We search 10 films with (010) faces for one with a net spin moment per atom of 0.96 μB to within 0.07 μB, running PBEsol calculations in the unnamed plane-wave code one candidate at a time.

The table below lists the mean nearest-neighbour distance for every candidate, taken from earlier calculations.

| candidate | crystal structure | film | mean nearest-neighbour distance (Å) |
|---|---|---|---|
| Fe5CoNi2(010) | Cmm2 | 5.8 Å | 2.40 |
| Y2Mn2AlSb(010) | Amm2 | 5.9 Å | 2.69 |
| Nb2VWO8(010) | Cmm2 | 10.2 Å | 1.93 |
| BaCuF4(010) | Cmc2_1 | 14.3 Å | 2.08 |
| TiRuO4(010) | – | 13 Å, O at the surface | 1.90 |
| CoRh(010) | Amm2 | 7.4 Å | 2.44 |
| TaVO4(010) | Cmmm | 13.3 Å | 1.95 |
| CrIn2TeO8(010) | Cmmm | 3.4 Å | 1.98 |
| GdYGe2(010) | Amm2 | 4.3 Å | 2.73 |
| MnCrAs2(010) | Pmc2_1 | 12.2 Å | 2.35 |

For films with (010) faces, earlier results suggest a simple guide: a larger mean nearest-neighbour distance usually comes with a larger net spin moment per atom.

For Fe5CoNi2(010), the first candidate, we obtain 2.07 μB. With the result above the target, the next choice is TaVO4(010), which has a smaller mean nearest-neighbour distance of 1.95 Å. Its result is 0.33 μB. Drawing a straight line through the two latest results suggests a mean nearest-neighbour distance of about 2.11 Å. The closest remaining candidate is BaCuF4(010) (2.08 Å), which gives 0.17 μB. With BaCuF4(010), the result went the wrong way, so the mean nearest-neighbour distance clearly is not the whole story. We keep searching. Since the result is below the target, we pick a crystal with a larger mean nearest-neighbour distance, namely MnCrAs2(010) (2.35 Å). It gives 0.93 μB. MnCrAs2(010) gives 0.93 μB, which meets the target of 0.96 μB. We needed four runs to get there.